## Determination of the pressure that sets the lattice parameter c of MgTiO3 (P4mm)

To find the pressure giving MgTiO3 (P4mm) a lattice parameter c of 4.312 Å (tolerance 0.020 Å), a series of LDA calculations was run in VASP. Only the settings 0, 2.5, 5 and 10 GPa can be run.

The first run, at 0 GPa, gives 4.357 Å. The last value is too high. Because pressure usually shortens the lattice parameters, the search moves to 5 GPa. The result there is 4.140 Å. The runs at 0 GPa and 5 GPa enclose the target. The intermediate setting 2.5 GPa gives 4.235 Å. No setting satisfies the tolerance. The neighbouring settings 0 GPa and 2.5 GPa bracket the target of 4.312 Å, and of these 0 GPa comes closest, with 4.357 Å. Interpolating linearly between them places 4.312 Å at about 0.9 GPa.

The runs described above are listed below in the order in which they were performed.

| pressure (GPa) | c (Å) |
|---|---|
| 0 | 4.357 |
| 5 | 4.140 |
| 2.5 | 4.235 |